## Maximum zone-centre phonon frequency without LO shift of crystals of space group R-3m: search for a target value

Which of 10 crystals of space group R-3m has a maximum zone-centre phonon frequency without LO shift of 242.9 cm⁻¹ within 20.0 cm⁻¹? Candidates are calculated one after the other with PBE in the unnamed code.

Values of mean nearest-neighbour distance for each candidate, from earlier calculations, are listed below.

```
candidate   mean nearest-neighbour distance (Å)
LiAgF2                                   2.0625
Y3GaN4                                   2.3634
Na3AuI4                                  3.1843
AlInTe2                                  2.9824
Li2Mn3CdO8                               1.9197
Zr3Ge3N8                                 2.0000
BaSrO2                                   2.6674
ZnAl                                     2.8179
Sc4InN5                                  2.2645
Al2NiB6                                  1.9239
```

In earlier results for crystals of space group R-3m, mean nearest-neighbour distance and maximum zone-centre phonon frequency without LO shift mostly change in opposite directions. Candidates are chosen accordingly.

First run: LiAgF2, with a maximum zone-centre phonon frequency without LO shift of 458.4 cm⁻¹.

Above target. Next is Y3GaN4, with a larger mean nearest-neighbour distance (2.3634 Å). Result: 570.5 cm⁻¹.

With Y3GaN4 the deviation increased, against the expected trend. The mean nearest-neighbour distance alone does not account for the result, so further runs follow. Since the value is above the target, AlInTe2 is chosen next for its larger mean nearest-neighbour distance of 2.9824 Å. It yields 255.1 cm⁻¹.

This crystal is the one sought, and the search ends.